In this example we search among 12 crystals that contain palladium. The goal is a maximum atomic spin moment of 3.00 μB, within 0.06 μB. We run PBE calculations in GPAW, one candidate after another. The structures used here were not relaxed with the same method. They were relaxed beforehand with PBEsol. The next table shows one known value per candidate. It is the density of states near the Fermi level, taken from earlier calculations.

| candidate | structure | DOS within 0.2 eV of the Fermi level (states/eV per atom) |
|---|---|---|
| Co2NiPd | Cmmm | 1.083 |
| FeCoPd | Imm2 | 1.060 |
| AlFeCu3Pd3 | P-4m2 | 0.585 |
| MnCoPdPt | Pmmm | 1.135 |
| FeCo2Pd | P-6m2 | 1.087 |
| FeCoCuPd | Pmmm | 0.791 |
| MnPdTe2 | P-3m1 | 0.511 |
| MnPdSi | P-62m | 0.686 |
| CoPdPt | P3m1 | 1.034 |
| BaMnPd2 | P4/mmm | 0.481 |
| Fe6CoPd | Amm2 | 0.760 |
| FePd | P4/mmm | 0.624 |

Earlier results for crystals that contain palladium show a trend. Those with a higher density of states near the Fermi level mostly have a smaller maximum atomic spin moment. We use this to guide our choice. We start with MnPdTe2. The calculation gives 3.42 μB. The value lies above the target. The next candidate should have a higher density of states near the Fermi level. MnPdSi has 0.686 states/eV per atom, and it gives 2.47 μB. By a straight line through the last two points, the target lies near 0.588 states/eV per atom in density of states near the Fermi level. AlFeCu3Pd3 (0.585 states/eV per atom) is nearest and gives 3.02 μB. That is a match. The crystal meets the target of 3.00 μB, and the search ends after three runs.